We seek a crystal among 8 films that contain nitrogen with an electron affinity of 4.14 eV, within 0.08 eV. The electron affinity is computed for one candidate at a time. The calculations use BLYP in SIESTA 5.4.2. The geometry of each crystal was first relaxed with PBE.

From earlier calculations we have the following band gaps.

```
candidate       crystal structure                   film  band gap (eV)
ZnGeN2(11-20)                 R3m                  8.1 Å           0.43
AlGaIn2N4(010)                 Cm                  8.4 Å           0.93
YSc4N5(010)                  Immm                  9.2 Å           0.21
In2PN(110)                      –  8 Å, N at the surface           0.21
CaZrPN(11-20)                 R3m                  5.3 Å           1.16
YScInN3(11-20)               P3m1                 10.1 Å           1.00
B4AsPN2(11-20)                R3m                  5.9 Å           0.96
ScAl2N3(10-10)              P-3m1                  9.1 Å           1.33
```

For films that contain nitrogen, band gaps and electron affinities mostly move in opposite directions in earlier results. So a larger band gap points to a smaller electron affinity. The choice follows this rule. The first candidate is ScAl2N3(10-10). Its electron affinity comes out as 2.38 eV. The result lies below the target. So we move to a smaller band gap. ZnGeN2(11-20), with 0.43 eV, gives 4.78 eV. Too high. The next candidate needs a larger band gap. We take AlGaIn2N4(010), at 0.93 eV. The result is 4.16 eV. This crystal is the one we were looking for. The search ends.